At which biaxial strain in the (001) plane would the strain normal to the plane of TaAs (I4_1md) come to 0.950 %, within 0.090 %? We answered this with MACE-MPA-0 runs in MACE. Only the settings -1, -0.5, +0.5 and +1 % were accessible to the calculations.

Starting at +1 %, we obtained -0.836 %. Because a crystal that is stretched in a plane usually gets thinner across it, and the value so far was too low, we moved to -0.5 %. It gave 0.455 %.

From a straight line through the last two points, the target lay at about -1.08 %. The run at -1 %, the nearest setting, gave 0.930 %. This met the target of 0.950 % within the tolerance after three runs in total.